The aim was to find the strain along [110] under uniaxial stress that brings the volume per atom of TaMoC2 (P4/mmm) to 10.89 Å³, within 0.01 Å³. I calculated it with PBE in the unnamed plane-wave code. The answer has to come from runs at -2, -1, 0, +1 and +2 %, as I cannot run at any other setting.

The first run, at +2 %, gives 10.97 Å³. So far the value is too high. Since stretching a crystal usually gives it more volume, I moved to 0 %, which gives 10.82 Å³. A straight line through the two latest runs points to about +0.9 %. The nearest available setting is +1 %, where I obtained 10.89 Å³. That result lies close enough to the target of 10.89 Å³, and the search stops after three runs.